At which pressure does the effective electron mass of AlB3N4 (Imm2) reach 0.489 mₑ, within 0.010 mₑ? Calculations with PBE+D3(BJ) in VASP 6.6.1 answer this. Runs are available only at 0, 2, 4, 6 and 8 GPa.

At 0 GPa, the starting value is 0.662 mₑ. With the first run at an extreme setting and its value too high, the search can only continue to one side. 2 GPa gives 0.551 mₑ. From a straight line through the last two runs, the estimate is 3.1 GPa. The run at 4 GPa, nearest to it, gives 0.491 mₑ. The result is within tolerance, which ends the search after three runs.